Matching a required maximum atomic spin moment within a set of crystals that contain samarium

The task was to find which of 8 crystals that contain samarium has a maximum atomic spin moment of 5.25 μB, within 0.01 μB. The maximum atomic spin moment was calculated for one candidate at a time with PBEsol in VASP. The table below records the mean nearest-neighbour distance of each candidate, as obtained in earlier calculations.

| candidate | structure | mean nearest-neighbour distance (Å) |
|---|---|---|
| LaSm | P4/mmm | 3.600 |
| CaSm | P4/mmm | 3.647 |
| Sm2O3 | P-3m1 | 2.319 |
| NaSmNi4Si2 | P-6m2 | 2.444 |
| SmLuTe2 | R-3m | 3.031 |
| SmAgO3 | cubic perovskite | 2.163 |
| SmMn2Si2 | I4/mmm | 2.480 |
| SmIn2FeNi | I-4m2 | 2.699 |

Previous results for crystals that contain samarium had shown that a larger mean nearest-neighbour distance was mostly accompanied by a larger maximum atomic spin moment, and the next pick was based on this.

SmLuTe2 was calculated first. Its maximum atomic spin moment came out at 5.58 μB. Too high. The next candidate, SmAgO3, had a smaller mean nearest-neighbour distance (2.163 Å) and gave 5.25 μB. This crystal matched the requirement, and the search ended after two runs.